## Finding the pressure that gives ZnCl2 (R-3m) the wanted maximum zone-centre phonon frequency without LO shift

So here's the problem: for ZnCl2 (R-3m), what pressure gives a maximum zone-centre phonon frequency without LO shift of 259.48 cm⁻¹, to within 0.90 cm⁻¹? We'll work it out with PBE+D3(BJ) calculations in VASP. Runs exist for 0, 0.5, 1 and 1.5 GPa. Those are the only settings we can pick from.

At 0 GPa, the first calculation comes out at 253.12 cm⁻¹.

So the opening run was at the edge of the range, and it gave too low a value. There is no room to go further out, which means every remaining candidate is on one side. We take 0.5 GPa next and get 257.46 cm⁻¹.

That went the right way without reaching the target. Going further, to 1 GPa, gives 261.86 cm⁻¹.

Neither 0.5 GPa nor 1 GPa gives a result within the tolerance of the goal, even though 259.48 cm⁻¹ lies between them and they are neighbours. The closer one is 0.5 GPa, which gives 257.46 cm⁻¹. Interpolating linearly between the two results, we would expect to reach the target at about 0.73 GPa.

To keep track, the table below lists every run so far in the order it was carried out.

```json
[
  {"pressure (GPa)": 0, "max. phonon at Γ, no LO shift (cm⁻¹)": 253.12},
  {"pressure (GPa)": 0.5, "max. phonon at Γ, no LO shift (cm⁻¹)": 257.46},
  {"pressure (GPa)": 1, "max. phonon at Γ, no LO shift (cm⁻¹)": 261.86}
]
```